The strain along [0001] under uniaxial stress is sought at which Li3Nd2Ag (R-3m) has a mean nearest-neighbour distance of 3.045 Å, with a tolerance of 0.001 Å. Calculations with PET-OMat-S in UPET 0.3.1 decide the question. The set of permitted settings is restricted to 0, +1, +2 and +3 %.

The search begins at 0 %, where the value obtained is 3.051 Å. An extreme setting was used first and gave a value above the target. The search is thus confined to the settings on the opposite side, of which +2 % is taken next. It yields 3.045 Å. With this result the target of 3.045 Å is reached within the tolerance, and the search stops.